The question here is at which biaxial strain in the (001) plane the mean nearest-neighbour distance of ScAlN2 (P4/mmm) reaches 2.1278 Å, within 0.0020 Å. Calculations with r2SCAN in GPAW 26.7.0 are used to answer it. Calculations are available only at the following settings: 0, +1.2, +2.4 and +3.6 %.

The search opens with a run at 0 %, which gives 2.1547 Å. Starting at the limit of the range, the first run gave too high a value. The remaining settings all lie on one side of it. Of these, +1.2 % comes next. Its run gives 2.1428 Å. The last two runs, joined by a straight line, suggest about +2.7 %. We therefore try +2.4 %, the nearest available setting, which gives 2.1266 Å. This is within the tolerance, so the search ends here after three runs.